## Matching a required volume per atom of Mg3BiSb (P3m1) through the biaxial strain in the (0001) plane

I wanted to know at which biaxial strain in the (0001) plane the volume per atom of Mg3BiSb (P3m1) would come to 27.72 Å³, within 0.06 Å³. This was worked out with MACE-MPA-0 calculations in MACE. We were able to run the calculations at -1.6, -0.8, 0, +0.8 and +1.6 % and at no other settings.

A first run was made at -1.6 %. It gave 27.40 Å³. At this point the value was too low. From physics, stretching a crystal usually gives it more volume. Following this, -0.8 % was run next and gave 27.69 Å³. This result was close enough to the target of 27.72 Å³, and the search was stopped after two runs.